Which of 12 crystals of space group I4/mmm has a density of states near the Fermi level of 0.17 states/eV per atom, give or take 0.02 states/eV per atom? To answer this, we calculate the density of states near the Fermi level of one candidate after another, using MS2 in VASP 6.6.1. From earlier calculations we know the volume per atom of each candidate, and these values are collected in the table that follows.

```
candidate  volume per atom (Å³)
WGe2                     14.848
HfCo2Si2                 12.903
SrPd2Sb2                 23.274
BaFe2As2                 19.017
ThRu2Si2                 16.891
ThRu2Ge2                 17.890
MoGe2                    14.790
P2SeO2                   12.384
WAs2                     17.754
WSi2                     13.323
NbGe2                    15.854
SrGa2Pd2                 19.978
```

Earlier results for crystals of space group I4/mmm show that those with a larger volume per atom mostly have a higher density of states near the Fermi level, and we use this to guide the choice of candidates. As a first candidate we take WSi2, which gives 0.08 states/eV per atom. The result lies below the target. Following the rule of thumb, we pick a crystal whose volume per atom is larger, namely MoGe2 (14.790 Å³), and obtain 0.16 states/eV per atom. This matches the target of 0.17 states/eV per atom, so the search stops after two runs.